# Finding the share of Ga replaced by Re that gives GaN (wurtzite) a chosen lattice parameter a

Our target is a lattice parameter a of 3.2073 Å for GaN (wurtzite), within 0.0009 Å. We vary the share of Ga replaced by Re and calculate each setting with PET-OMat-S+D3(BJ) in UPET 0.3.1. We restrict the search to 0, 2.78, 4.17 and 6.25 %, since these are the only settings at which a run is possible.

A first calculation at 0 % gives 3.1966 Å. Our first choice is the setting at one end of the range, and the result is too low. Only one side is left to search. We continue with 2.78 %, which gives 3.2031 Å. A straight line through the last two runs reaches the target at about 4.6 %. The nearest available setting is 4.17 %, which gives 3.2073 Å. This is within the tolerance, so the search stops here.